The task is to pick, from 13 crystals that contain lead, a crystal whose density of states near the Fermi level is 1.051 states/eV per atom, give or take 0.040 states/eV per atom. Each candidate is calculated in turn with PW91, using FLEUR. These calculations did not relax the structures themselves. The structures had already been relaxed with PBEsol. The table below lists the mean atomic mass of each candidate, which is already known:

```
candidate                  mean atomic mass (u)
Ta3Nb3Pb2 (Pmm2)                          154.5
ZnPdRuPb (P4mm)                           120.0
Ca2Si3Pb3 (P-4m2)                          98.3
SrFePbBi (I4/mmm)                         139.9
Ca2Sn3Pb3 (P-4m2)                         132.2
VPb3 (Pm-3n)                              168.1
RuPbO3 (cubic perovskite)                  71.3
NbSnPb2O6 (P4/mmm)                         72.2
Nb3Pb (Pm-3n)                             121.5
NaPb (P4/mmm)                             115.1
AlCu6Pb (Pmm2)                             76.9
SrMnPbBi (I4/mmm)                         139.7
Ga2PbH2 (P-3m1)                            69.7
```

Earlier results for crystals that contain lead show that those with a higher mean atomic mass mostly have a higher density of states near the Fermi level as well. We can use this to guide our choice among the candidates.

We begin the search with Ca2Si3Pb3. The result is 0.369 states/eV per atom. Since the value is too low, a crystal with a higher mean atomic mass is chosen next. This is Ta3Nb3Pb2, with 154.5 u, and it gives 1.200 states/eV per atom. A straight line through the last two results puts the target at a mean atomic mass of about 144.4 u. Of the candidates left, SrFePbBi comes nearest, with 139.9 u, and it gives 1.042 states/eV per atom. We can stop here: this crystal meets the target of 1.051 states/eV per atom.